Which of 11 films with (110) faces has an ionisation energy of 4.891 eV, to within 0.100 eV? To answer this, the ionisation energy is calculated candidate by candidate with SCAN, using VASP 6.6.1. The geometries entering the calculations had been obtained earlier by relaxation with PBE.

Values of the band gap from earlier calculations are available for all candidates and are listed below.

```
candidate,crystal structure,film,band gap (eV)
In2SbAs(110),–,"9 Å, As at the surface",0.6
LaOF(110),half-Heusler,10.2 Å,4.2
SiO2(110),C222_1,4.4 Å,6.1
PbS(110),rock salt,10.6 Å,0.2
TiSnO4(110),I4_1md,9.5 Å,2.8
SiGe(110),zinc blende,"9.9 Å, H-capped",1.4
MgGeP2(110),I-42d,6.2 Å,0.8
LiBiI4(110),Imma,12.5 Å,2.0
Ge(110),diamond,"18.3 Å, H-capped",0.4
CsKF2(110),P4/mmm,11.7 Å,5.2
Sn4PbTe5(110),I4/mmm,6.4 Å,0.6
```

The choice of candidate follows a trend seen in earlier results for films with (110) faces: where the band gap is larger, the ionisation energy is mostly higher as well.

The search starts with TiSnO4(110), whose ionisation energy is calculated to be 8.193 eV.

Because the last result is too high, we move to PbS(110), whose band gap of 0.2 eV is smaller. The calculation yields 4.549 eV.

From the last two results on a straight line, the target lies at about 0.4 eV in band gap. The run on Ge(110) (0.4 eV) gives 4.445 eV.

For Ge(110) the result departs from the target instead of approaching it, so the band gap cannot be all that matters. The search goes on from here. Since the result lies below the target, we turn to a crystal with a larger band gap, namely MgGeP2(110) at 0.8 eV. It gives 5.522 eV.

The result is above the target, so we continue with In2SbAs(110), a candidate with a smaller band gap (0.6 eV), and obtain 4.875 eV.

That agrees with the target of 4.891 eV closely enough, so this is the crystal in question, and the search stops.